A crystal with a target density among crystals that contain niobium

Among 12 crystals that contain niobium, the aim is one with a density of 4.072 g/cm³, within 0.200 g/cm³. Candidates are calculated one after another with rVV10 in VASP 6.6.1. The table gives the known mean atomic mass of each candidate.

```
candidate              mean atomic mass (u)
TaNb (CsCl type)                     136.93
NbS2 (CdI2 type)                      52.34
TaNbTeSe3 (P3m1)                     106.39
NbRuSb (half-Heusler)                105.25
NbRu (CsCl type)                      96.99
NbV (CsCl type)                       71.92
NbFeSe2S2 (P-6m2)                     61.80
Nb3SnS8 (P-3m1)                       54.49
NbMoTe4 (P2_1/m)                     116.54
NbSn2S6 (P-3m1)                       58.08
NbSbTe4 (P-6m2)                      120.84
NbVS4 (P-6m2)                         45.35
```

Earlier results for crystals that contain niobium point to a rule that holds for most of them: a higher mean atomic mass goes with a higher density. The candidates were picked on that basis.

The first candidate is NbMoTe4, with a density of 7.136 g/cm³. The value is too high, so a lower mean atomic mass is needed. NbFeSe2S2, at 61.80 u, gives 5.194 g/cm³. That is too high, so the next candidate has a lower mean atomic mass: NbVS4, at 45.35 u. It gives 3.950 g/cm³. This is the crystal I was looking for, so the search ends here.